Which share of Si replaced by Sn gives SiSeS (P1) a band gap of 1.672 eV, to within 0.020 eV? Runs with PBEsol in GPAW settle the question. For this task, you pick your runs from 0, 25, 50, 75 and 100 % and from nothing else.

A first calculation at 50 % gives 1.637 eV. The result falls short of the target. A second run at 100 % shows the direction and gives 1.275 eV. The last step went the wrong way, so the next run goes to the other side, to 0 %. It gives 2.497 eV. Between 0 % and 50 % the value crosses the target, so 25 % comes next. It gives 1.681 eV. This lies within the tolerance, so the search stops. If you interpolate between the runs, you get about 30.1 % for exactly 1.672 eV.